At which strain along [001] under uniaxial stress does GeSnSe4 (P2/m) have a mean nearest-neighbour distance of 2.6066 Å? We accept a deviation of 0.0010 Å. The calculations use LDA in CP2K. You can run the calculation at -1, 0, +1 and +2 %, but at no other setting.

At 0 %, the first run gives 2.5956 Å. The current value is too low. Because stretching a crystal usually moves its atoms apart, the next setting is +1 %. This run gives 2.6015 Å.

A linear estimate from the last two runs gives about +1.9 %. The nearest setting available is +2 %. There we get 2.6073 Å. That meets the target of 2.6066 Å. No more runs are needed.